Which of 13 crystals of space group R3m has a maximum zone-centre phonon frequency without LO shift of 348.6 cm⁻¹, within 20.0 cm⁻¹? To answer this, we calculated the maximum zone-centre phonon frequency without LO shift of the candidates one at a time, with PET-MAD-S 1.6 in UPET. As a starting point, the bulk modulus of each candidate, obtained in earlier calculations, is given in the table below.

```
candidate    bulk modulus (GPa)
Ge9Sn                        57
Au4PbP10                     78
GaInBiAs                     47
Si3Ge4Pb2C                   62
NaLaTeSe                     32
Al3In2SbAs4                  59
MgSnN2                      125
GeSn6Pb9                     36
HfTa2MoC4                   256
VWPC                        244
TiMoCN                      277
Al2Ga2InP5                   76
InCuSeS                      56
```

For crystals of space group R3m, previous results indicate that the maximum zone-centre phonon frequency without LO shift tends to be higher where the bulk modulus is higher, and the choice of the next candidate followed this trend.

1. The search opened with VWPC, which gave 653.6 cm⁻¹.
2. This is too high, so we turned next to a crystal with a lower bulk modulus, namely MgSnN2, whose bulk modulus is 125 GPa. It gave 697.3 cm⁻¹.
3. Contrary to the trend we had relied on, MgSnN2 moved the result away from the target, which tells us that more than the bulk modulus is at work. We went on with the search. Since the value lay above the target, the next candidate was NaLaTeSe, which has a lower bulk modulus of 32 GPa, and its calculation returned 163.2 cm⁻¹.
4. From a linear estimate based on the last two results we expected the target near a bulk modulus of 64 GPa, so we took Si3Ge4Pb2C, the closest remaining candidate at 62 GPa, and obtained 748.5 cm⁻¹.
5. The last two results, joined by a straight line, suggest a bulk modulus of about 42 GPa. The nearest remaining candidate is GaInBiAs (47 GPa), for which we found 233.8 cm⁻¹.
6. A linear estimate from the latest two points places the target at a bulk modulus of about 50 GPa, and InCuSeS, whose bulk modulus of 56 GPa is closest among those left, gave 346.5 cm⁻¹.

With this result the sought crystal had been found, and no further candidates were examined.